This search looked for the pressure that brought the minimum direct gap of Ca2TiSnO6 (P4/mmm) to 2.488 eV, within 0.005 eV, using PBE calculations in CP2K. Relaxed structures were taken from prior r2SCAN calculations. The settings open to the runs were limited to 0, 3, 6, 9 and 12 GPa.

The starting point was 0 GPa, where the value came out as 2.459 eV. The value from the first run, made at the edge of the available settings, was too low. This left settings on one side only. 6 GPa came next and gave 2.512 eV. The straight line through the two latest points met the target at about 3.3 GPa. At 3 GPa, the nearest available setting, the result was 2.487 eV. Since this lay within the tolerance, the search was complete.